For Pt4Se5S3 (P3m1), the biaxial strain in the (0001) plane is sought that yields a volume per atom of 18.59 Å³, with a tolerance of 0.01 Å³. Answers are obtained from PBE+D3(BJ) calculations carried out with VASP 6.6.1. Runs could be performed exclusively at -2.4, -1.6, -0.8 and 0 %, and no intermediate settings were considered.

We begin at -0.8 %, which gives 18.65 Å³. The current value is too high. As stretching a crystal usually gives it more volume, the appropriate next setting is -1.6 %, for which the calculation returned 18.59 Å³. The target is thus met at -1.6 %, where the value is 18.59 Å³. In total, two runs were needed.